For Zn (hcp), the pressure giving a volume per atom of 14.01 Å³ within 0.06 Å³ is located by calculations with PBEsol in VASP. Runs can be performed at 0, 2, 4, 6 and 8 GPa, and at no other setting.

Run 1 is made at 0 GPa and gives 14.17 Å³.
It is known that pressure lowers the volume per atom. As the value was too high, the search moved to 2 GPa, and the result was 13.87 Å³.
The search ends without a match. The settings 0 GPa and 2 GPa are adjacent, and their results bracket the target of 14.01 Å³, yet both fall outside the tolerance. The closest result, 13.87 Å³, belongs to 2 GPa. A straight line between the two results meets the target at approximately 1.1 GPa.